# Finding the share of Ca replaced by Mg that gives CaF2 (fluorite) the wanted volume per atom

The question here is at which share of Ca replaced by Mg the volume per atom of CaF2 (fluorite) reaches 12.5 Å³, within 0.2 Å³. I answer it with calculations using AM05 in VASP 6.6.1. For reference, the settings that can be run are 0, 25, 50, 75 and 100 %. Values in between cannot be computed directly.

First run: at 50 %, the value is 11.8 Å³. That is too low. With one run it is not yet clear which way to go, so a second run is made at 0 %. It gives 13.5 Å³. Linearly, the last two runs point to about 29 %. The run at 25 %, as close as the settings allow, gives 12.6 Å³. The target of 12.5 Å³ is now met within the tolerance, so the search ends after three runs.

The runs described so far are listed below in the order in which they were done.

```
share replaced (%)  volume per atom (Å³)
50                                  11.8
0                                   13.5
25                                  12.6
```